Which of 15 films with (001) faces that contain oxygen has a band gap of 3.756 eV, within 0.200 eV? The band gap was calculated for one candidate at a time with r2SCAN in VASP.

Earlier calculations provide the mean nearest-neighbour distance for every candidate, as given in the following table.

| candidate | crystal structure | film | mean nearest-neighbour distance (Å) |
|---|---|---|---|
| YCrO3(001) | Pnma | 7.8 Å | 2.0027 |
| Cd4HgO5(001) | I4/m | 7.1 Å | 2.3423 |
| HfO2(001) | P4_2/mnm | 9.6 Å | 1.9669 |
| MgGeO3(001) | Pnma | 9.9 Å | 1.9010 |
| SiGeO4(001) | P2_1/c | 7.0 Å | 1.6949 |
| Sr2CrO4(001) | I4/mmm | 18.8 Å | 2.1040 |
| ScNbO4(001) | P2/c | 10.1 Å | 1.9214 |
| AgReO4(001) | I4_1/a | 5.7 Å | 1.8609 |
| ZrTiO4(001) | P2_1 | 15.4 Å | 1.9769 |
| TiO2(001) | I4_1/amd | 7.2 Å | 1.9350 |
| SnO2(001) | Fd-3m | 11.2 Å | 2.0762 |
| BaO2(001) | I4/mmm | 10.1 Å | 1.8870 |
| Al2O3(001) | C2/m | 10.9 Å | 1.7598 |
| ZrGeO4(001) | I4_1/a | 5.3 Å | 1.8319 |
| Ba2PdO3(001) | Immm | 6.6 Å | 2.2831 |

For films with (001) faces that contain oxygen, earlier results indicate that the band gap is mostly smaller where the mean nearest-neighbour distance is larger. The choice of candidates follows this tendency.

The value obtained for TiO2(001), the starting candidate, is 1.926 eV.

To raise the result, a candidate with a smaller mean nearest-neighbour distance is needed. SiGeO4(001), at 1.6949 Å, gives 3.630 eV.

This crystal meets the target within the tolerance and is the one sought.